Volume per atom of ZnSe (wurtzite) as a function of biaxial strain in the (0001) plane

We search for the biaxial strain in the (0001) plane that brings the volume per atom of ZnSe (wurtzite) to 22.1 Å³ within 0.1 Å³, using MS2 in GPAW 26.7.0. The setup permits calculations at -1.5, -0.75, 0, +0.75 and +1.5 % and at no other settings.

Starting at 0 %, the result is 22.6 Å³. The current result is too high, and stretching a crystal usually gives it more volume. The search therefore tries -1.5 % next and obtains 22.1 Å³. This meets the target: -1.5 % gives 22.1 Å³, after two runs.